Which of 11 crystals with the antifluorite structure has an elastic constant C12 of 89.5 GPa, within 3.0 GPa? The elastic constant C12 is calculated with LDA in CP2K 2026.2, one candidate at a time. The table below lists the mean nearest-neighbour distance for each candidate, taken from earlier calculations.

```
candidate  mean nearest-neighbour distance (Å)
Zn2Ge                                   2.5417
Na2Te                                   3.0954
K2Te                                    3.4472
Al2Ni                                   2.4058
Al2Co                                   2.4004
Cu2C                                    2.1147
Cs2Te                                   3.7599
Mg2Si                                   2.7261
Ag2Te                                   2.8364
Ca2Sn                                   3.2053
Rb2Te                                   3.5983
```

The choice is guided by earlier results for crystals with the antifluorite structure: in these, a larger mean nearest-neighbour distance mostly accompanies a lower elastic constant C12. For the first candidate, Mg2Si, the elastic constant C12 is found to be 21.4 GPa. The result falls short of the target, so the search turns to a smaller mean nearest-neighbour distance. With Cu2C, whose mean nearest-neighbour distance is 2.1147 Å, the value is 133.2 GPa. A straight line through the last two results puts the target at a mean nearest-neighbour distance of about 2.3537 Å. Of the candidates left, Al2Co comes nearest (2.4004 Å), and it gives 89.2 GPa. This crystal fulfils the requirement. No further candidates are examined.